This memo covers a search through 10 crystals of space group C2/m for a mean nearest-neighbour distance of 2.376 Å, with a tolerance of 0.040 Å. I run LDA calculations in SIESTA 5.4.2 on one candidate at a time. Known values of the mean atomic mass for all candidates:

```
candidate  mean atomic mass (u)
BiSbTe2S                 123.60
Si3CO8                    18.69
BiSbTe2Se                132.98
V3Te4                     94.75
YAl2InN4                  39.21
TiTaAl6                   48.84
Ta2NbW2C5                 88.25
Li5TaO5                   26.88
HfTaSe4                  112.55
SbAsTe2S                  96.79
```

For crystals of space group C2/m, earlier results link a higher mean atomic mass to a larger mean nearest-neighbour distance in most cases. That guided which candidate I took.

For SbAsTe2S, the first candidate, I get 2.701 Å. The value lies above the target, which points to a lower mean atomic mass. The next candidate is TiTaAl6, with 48.84 u, and it yields 2.670 Å. Above the target, so next comes Si3CO8, whose mean atomic mass is lower at 18.69 u. It gives 1.655 Å. A straight line through the last two results puts the target at a mean atomic mass of about 40.11 u. Of the remaining candidates, YAl2InN4 comes nearest (39.21 u), and it gives 2.112 Å. Result: no match. Based on the results so far and the search rule, the crystal I am looking for should have a mean atomic mass between 39.21 u and 48.84 u, but none of the untried candidates falls in that range. The closest was YAl2InN4, at 2.112 Å. Total effort: four runs.